Using GPAW with HSE06@PBE, we search for the strain along [010] under uniaxial stress at which the minimum direct gap of Al3GaSb2As2 (Pm) equals 1.012 eV within 0.004 eV. Structural relaxation was done beforehand, with r2SCAN. The runs are restricted to -1, 0, +1 and +2 %, and no other settings can be used.

The first run, at 0 %, gives 0.999 eV. This lies below the target, and one point alone does not tell us which way to move. At +2 % we obtain 0.911 eV. Moving this way made things worse, so the next run is at −1 %, on the opposite side. It gives 1.010 eV. This is within the tolerance, so the search stops here.